Calculations in GPAW 26.7.0 with r2SCAN give the density of one candidate at a time. The search covers 11 crystals that contain silicon. The target is 3.749 g/cm³, within 0.300 g/cm³. The mean atomic mass of each candidate is already known:

| candidate | mean atomic mass (u) |
|---|---|
| ZrHfSiN3 (P3m1) | 56.64 |
| Na2SrSiS4 (P-42c) | 36.24 |
| Ta3Si2Ge4 (C2) | 98.84 |
| Cu2HgSiO4 (Pmn2_1) | 52.47 |
| SiGe (R-3m) | 50.36 |
| TaSi2 (P6_222) | 79.04 |
| CdSiAs2 (I-42d) | 72.58 |
| SiO2 (Ama2) | 20.03 |
| TaWSiC (R3m) | 101.22 |
| Si5Sn (P-6m2) | 43.19 |
| Ti4Si3Ge (P2/m) | 43.54 |

Among crystals that contain silicon, a higher mean atomic mass mostly goes with a higher density. Earlier results show this. We use it to pick the next candidate.

First up: ZrHfSiN3, with a density of 8.957 g/cm³.

Above target, so the search turns to a lower mean atomic mass. SiO2 has 20.03 u and gives 2.198 g/cm³.

Draw a straight line through the last two results. It reaches the target near a mean atomic mass of 28.43 u. The closest remaining candidate is Na2SrSiS4 (36.24 u), which gives 2.315 g/cm³.

Below target, so the search turns to a higher mean atomic mass. Si5Sn has 43.19 u and gives 3.209 g/cm³.

A straight line through the last two results puts the target at a mean atomic mass of about 47.39 u. Of those left, SiGe comes nearest, at 50.36 u. It gives 3.896 g/cm³.

That is close enough to 3.749 g/cm³. The search ends after five runs.